**Finding the strain along [001] under uniaxial stress that gives C (diamond) the wanted maximum zone-centre phonon frequency without LO shift**

This page tracks a search: what strain along [001] under uniaxial stress brings the maximum zone-centre phonon frequency without LO shift of C (diamond) to 1309.4 cm⁻¹, to within 2.0 cm⁻¹? The calculations use PBE in GPAW 26.7.0. The workflow accepts only -3, -2, -1 and 0 % as settings, so the answer has to come from this list.

At 0 %, the first calculation yields 1294.9 cm⁻¹. Our first run sits at an extreme setting, and its value comes out too low. Only settings on one side remain, so we try -2 % next, which gives 1324.0 cm⁻¹. Fitting a straight line to the last two runs puts the target near -1.0 %. We take -1 %, the closest setting, which yields 1309.8 cm⁻¹. This lies within the tolerance, so the search stops here after three runs.